Screening crystals of space group Cmmm for a target maximum zone-centre phonon frequency without LO shift

Using PBE in GPAW 26.7.0, the maximum zone-centre phonon frequency without LO shift is calculated for candidates from 12 crystals of space group Cmmm in turn until one lies within 20.0 cm⁻¹ of 483.2 cm⁻¹.

The mean nearest-neighbour distance of each candidate is known from earlier calculations and is listed below.

```
candidate  mean nearest-neighbour distance (Å)
TaNb                                     2.867
HfSi                                     2.720
ZrGeO4                                   1.964
GeSnO4                                   1.952
NbMn                                     2.590
Ca3ZnF8                                  2.285
TiSi                                     2.642
TiSiO4                                   1.845
TaAlO4                                   1.965
ZrSi                                     2.741
MgMnF4                                   2.045
MgZnF4                                   2.030
```

The candidates are crystals of space group Cmmm. For such crystals of space group Cmmm, earlier results link a larger mean nearest-neighbour distance with a lower maximum zone-centre phonon frequency without LO shift in most cases. The choice relies on this link. For the first candidate, TiSi, the maximum zone-centre phonon frequency without LO shift comes out as 352.7 cm⁻¹. The value falls short of the target, so the search moves to a smaller mean nearest-neighbour distance. NbMn, at 2.590 Å, gives 267.1 cm⁻¹. For NbMn, the result departs from the rule of thumb and moves away from the target. Factors besides mean nearest-neighbour distance play a role here. The search proceeds. To bring the value up, Ca3ZnF8 is calculated next, with a smaller mean nearest-neighbour distance of 2.285 Å. It yields 392.7 cm⁻¹. On a linear estimate, the target corresponds to a mean nearest-neighbour distance of about 2.065 Å. Among the candidates not yet tried, MgMnF4 is closest with 2.045 Å. Its result is 473.3 cm⁻¹. The value falls inside the tolerance. This is the crystal the search was for.